At which biaxial strain in its plane does the density of states near the Fermi level of ReMoSeS3 (single layer) come to 0.531 states/eV per atom, within 0.004 states/eV per atom? This is determined with PBE in VASP 6.6.1. Calculations are available only at -1, -0.5, 0, +0.5 and +1 %.

Starting at 0 %, the result is 0.554 states/eV per atom.

The value is too high. Since a single run gives no direction, a second run follows at +0.5 %, giving 0.577 states/eV per atom.

A linear estimate from the last two runs puts the target at about -0.50 %. The nearest setting available is -0.5 %, which gives 0.532 states/eV per atom.

The target of 0.531 states/eV per atom is thus met within tolerance, after three runs.